Which of 8 crystals that contain barium reaches a minimum direct gap of 1.0 eV, within 0.1 eV? To answer this, I computed the minimum direct gap of one candidate at a time with rev-vdW-DF2 in CP2K 2026.2.

Earlier calculations provide the formation energy for each of the candidates. These values are collected in the table below.

| candidate | formation energy (eV/atom) |
|---|---|
| K3BaSe2Cl (P4/mmm) | −1.5796 |
| BaGeF4 (P4/nmm) | −3.1078 |
| BaAl2Te4 (I422) | −0.9592 |
| BaGeCl4 (P4/nmm) | −1.8854 |
| Ba3Te2Se (P-6m2) | −1.8577 |
| BaLiBi (P-6m2) | −0.8152 |
| Cs2BaSnBr2Cl4 (I4/mmm) | −1.9622 |
| BaLiAs (P-6m2) | −0.9809 |

Within crystals that contain barium, earlier calculations show that the minimum direct gap mostly moves against the formation energy, such that a higher formation energy means a smaller minimum direct gap. The search followed this trend. The search opened with BaLiBi, which yielded 0.3 eV. With the result too low, I selected BaLiAs, which has a lower formation energy of −0.9809 eV/atom. It yielded 0.5 eV. A linear estimate from the last two results places the target near a formation energy of −1.3951 eV/atom. The nearest remaining candidate is K3BaSe2Cl, with −1.5796 eV/atom, which gave 0.6 eV. Since the result is below the target, the next candidate was Ba3Te2Se, with a lower formation energy of −1.8577 eV/atom. This gave 2.0 eV. After four runs, the search ends without a match. The results so far, together with the rule that guided the search, place the wanted crystal at a formation energy between −1.8577 eV/atom and −1.5796 eV/atom, yet none of the untried candidates falls in that interval. The closest value I obtained was 0.6 eV, for K3BaSe2Cl.